# The band gap of crystals that contain gallium: a screening study

We search 13 crystals that contain gallium for a crystal whose band gap is 3.332 eV to within 0.200 eV. Each candidate is calculated separately with r2SCANh, using VASP 6.6.1. Before these calculations, all structures were relaxed with a different method, PBEsol. The mean atomic mass of each candidate is already known and is listed below.

| candidate | mean atomic mass (u) |
|---|---|
| Al2GaCu3O6 (C2/m) | 34.2 |
| Zn2GaCuS4 (I-42m) | 49.0 |
| GaInN2 (P3m1) | 53.1 |
| ScAlGa2O6 (R3) | 30.7 |
| Al4GaAs5 (R3m) | 55.2 |
| Ga2InSb3 (R3) | 103.3 |
| AlGa2N3 (P6_3mc) | 34.7 |
| ScAlGaInN4 (Pm) | 39.1 |
| Ga3In3Sb2P4 (Cm) | 76.8 |
| NaGaO2 (R-3m) | 31.2 |
| GaCuHg2Te4 (I-4) | 130.6 |
| AlGaIn2O6 (R3) | 42.2 |
| Al2GaAsP2 (P3m1) | 43.4 |

We can use a trend from earlier results for crystals that contain gallium: those with a higher mean atomic mass mostly show a smaller band gap.

Zn2GaCuS4 is the first candidate. Its result is 2.549 eV. This is too low, so we move to a crystal with a lower mean atomic mass: AlGa2N3, with 34.7 u. It gives 3.736 eV. From a straight line through the two most recent results, the target corresponds to a mean atomic mass of about 39.6 u. The closest remaining crystal is ScAlGaInN4 (39.1 u), with a result of 2.913 eV. After three runs, we stop the search without having found the crystal we were looking for. The rule we followed, together with the values obtained so far, places the wanted mean atomic mass between 34.7 u and 39.1 u. No candidate left on the list lies in that interval. The nearest value we obtained was 3.736 eV, for AlGa2N3.